Out of 8 crystals of space group Cmcm that contain bromine, I looked for one with a volume per atom of 33.8 Å³, within 0.3 Å³. Each candidate was calculated in turn using r2SCAN in GPAW. The following table lists the known mean atomic mass of each candidate.

| candidate | mean atomic mass (u) |
|---|---|
| InBr | 97.36 |
| NaBr | 51.45 |
| CsCu2Br3 | 83.29 |
| AgBr | 93.89 |
| TlBr | 142.14 |
| TlCu2Br3 | 95.20 |
| Cu2AgBr3 | 79.11 |
| NaCu2Br3 | 64.97 |

Earlier results for crystals of space group Cmcm that contain bromine show that those with a higher mean atomic mass mostly have a larger volume per atom, and this was used to guide the choice of candidates. The search started with Cu2AgBr3, giving a volume per atom of 25.9 Å³. Since the result is too low, I moved to TlBr, whose mean atomic mass is higher at 142.14 u, and this gives 34.0 Å³. Since this is within the tolerance, the search ended here with the crystal that was being looked for, having needed two runs.